# Tuning the density of TaB2 (P6/mmm) by pressure

The aim is to find the pressure that brings the density of TaB2 (P6/mmm) to 12.461 g/cm³, within 0.020 g/cm³. Each run is an r2SCAN calculation in the unnamed code. For reference, the available settings are 0, 2, 4 and 8 GPa, and no others.

Starting at 0 GPa, the calculation gives 12.301 g/cm³. A value that is too low calls for a change of setting, and pressure raises the density. The next choice is 4 GPa, with a result of 12.455 g/cm³. That is close enough to the target of 12.461 g/cm³, and the search stops here.